## Screening crystals with the half-Heusler structure for a target shear modulus

This search looks among 12 crystals with the half-Heusler structure for one with a shear modulus of 69 GPa, within 2 GPa. Candidates are calculated one by one with PBE in CP2K. For each candidate, earlier calculations provide the mean nearest-neighbour distance. These values are given in the table.

| candidate | mean nearest-neighbour distance (Å) |
|---|---|
| LuNiSb | 2.73 |
| ZrNiGe | 2.56 |
| SrCuSb | 2.96 |
| TiNiSn | 2.59 |
| MgCuSb | 2.74 |
| TaRuSb | 2.69 |
| TiNiSb | 2.59 |
| NbRuSb | 2.70 |
| AlGaCu | 2.51 |
| TaNiSi | 2.45 |
| TiCoSb | 2.56 |
| TiNiSi | 2.42 |

For crystals with the half-Heusler structure, earlier results link the mean nearest-neighbour distance and the shear modulus. A larger mean nearest-neighbour distance mostly means a lower shear modulus. The choice of candidates follows this rule. First, TiNiSi is calculated. The result is 93 GPa. This is too high, so the next candidate has a larger mean nearest-neighbour distance: ZrNiGe, with 2.56 Å. It gives 79 GPa. A linear estimate from the last two results gives a mean nearest-neighbour distance of about 2.66 Å. The closest remaining candidate is TaRuSb, at 2.69 Å. It gives 70 GPa. The result is close enough to the target of 69 GPa. This crystal is the answer, found after three runs.